The goal is a density of 6.315 g/cm³, within 0.100 g/cm³. The candidates are 13 crystals of space group P2/m that contain oxygen. We compute them one by one using SevenNet-0 in SevenNet.

One thing is known in advance: the mean atomic mass. This table gives it for each candidate.

| candidate | mean atomic mass (u) |
|---|---|
| Hf2TiGeO8 | 50 |
| YScO3 | 36 |
| ZrGe2SnO8 | 40 |
| La4TeSeO4 | 83 |
| Mg7ZnO8 | 23 |
| Ta3NbO8 | 64 |
| Ca3CdCu2O6 | 38 |
| Mg3CdO4 | 31 |
| Mg3HgO4 | 42 |
| AlGaCu2O4 | 36 |
| LuScO3 | 54 |
| Cd4SiSnO8 | 52 |
| TiGe3O8 | 33 |

For crystals of space group P2/m that contain oxygen, a higher mean atomic mass mostly goes with a higher density. That is what earlier results show. So it guides which candidate we pick.

1. The first candidate is Hf2TiGeO8. Its density comes out at 7.312 g/cm³.
2. Above target. We go to Ca3CdCu2O6, with its lower mean atomic mass of 38 u, and get 4.884 g/cm³.
3. Fit a line through the two latest results. It suggests a mean atomic mass of roughly 45 u. Among the rest, Mg3HgO4 is closest with 42 u. That gives 6.294 g/cm³.

That result falls inside the tolerance. The search ends here with this crystal, after three runs.